The question was at which share of Hg replaced by Cd the lattice parameter b of ZnHgS2 (Cm) would reach 12.096 Å, within 0.003 Å. Calculations with PBE in VASP 6.6.1 were used to answer it. Calculations could be performed at 0, 33.3, 66.7 and 100 %, and at these settings alone.

The first run, at 100 %, gave 12.065 Å. A value that was too low came from the first run, which had used the outermost setting. This left settings on a single side, and the run with 66.7 % that came next gave 12.080 Å.

The last two runs, joined by a straight line, pointed to about 31 %. The next run was therefore made at 33.3 %, the nearest setting available, and gave 12.097 Å. With this value inside the tolerance, the search was complete after three runs.

The runs described above are listed in the table below in the order in which they were carried out.

```
share replaced (%),b (Å)
100,12.065
66.7,12.080
33.3,12.097
```